I searched 15 crystals of four elements for a maximum zone-centre phonon frequency without LO shift of 892.4 cm⁻¹, with a tolerance of 30.0 cm⁻¹, calculating one candidate at a time with MACE-MPA-0+D3(BJ) in MACE. Earlier calculations give the bulk modulus of each candidate, listed in the table below.

| candidate | structure | bulk modulus (GPa) |
|---|---|---|
| CdPbSeS | R3m | 61.59 |
| MgSiP2O8 | Amm2 | 89.11 |
| In2GeSnO7 | Cm | 98.65 |
| AlGa2SbAs2 | Imm2 | 65.81 |
| ZrSi4GeO12 | C2 | 34.13 |
| Mg2Zn3HgS6 | P3m1 | 66.31 |
| TaNbAl2O8 | Cm | 172.85 |
| W2MoSeS5 | Cm | 70.07 |
| MgZnCd2S4 | P3m1 | 60.48 |
| YGaPbO4 | I4mm | 137.82 |
| CsLaAu4O8 | I-4 | 99.62 |
| Lu2ScGaO6 | P-6m2 | 165.86 |
| Hf2TiSe3S3 | P3m1 | 40.37 |
| HfSnSe2S2 | P2/m | 35.97 |
| SbAsTe2Se | R3m | 25.42 |

In earlier results for crystals of four elements, the ones with a higher bulk modulus mostly had a higher maximum zone-centre phonon frequency without LO shift, which is what I used here. For AlGa2SbAs2, my first candidate, the maximum zone-centre phonon frequency without LO shift is 335.3 cm⁻¹. To bring the value up, YGaPbO4 is chosen for its higher bulk modulus (137.82 GPa). Result: 623.9 cm⁻¹. The value is too low, so TaNbAl2O8 is tried next for its higher bulk modulus of 172.85 GPa. It gives 903.9 cm⁻¹. This crystal is the one I was searching for.